Calculations with WC in Quantum ESPRESSO determine at which thickness of a film with (110) faces the electron affinity of InN (zinc blende) reaches 4.867 eV within 0.030 eV. Prior to these calculations, the structures were relaxed with PBE. Runs exist for 3.6, 7.1, 10.7 and 14.3 Å and for no other setting.

A first run at 14.3 Å gives 4.943 eV. The first run used an extreme setting and gave a value above the target, so only settings on one side remain. The next is 10.7 Å, which gives 4.861 eV. This lies within tolerance, so the search stops after two runs.